The strain along [0001] under uniaxial stress at which Ti2CrN3 (P-3m1) attains a chosen maximum atomic spin moment

We next determine the strain along [0001] under uniaxial stress that gives Ti2CrN3 (P-3m1) a maximum atomic spin moment of 2.390 μB, within 0.007 μB, through a series of PBE calculations in VASP. Runs are available at 0, +1.5, +3 and +4.5 % and at no other settings.

Our first calculation was done at 0 %. It yields 2.279 μB.

Because the first run was already at a limit of the range and came out too low, the remaining choices all fall on one side. +3 % was next in line and produced 2.389 μB. This meets the target of 2.390 μB within the tolerance, which concludes the search.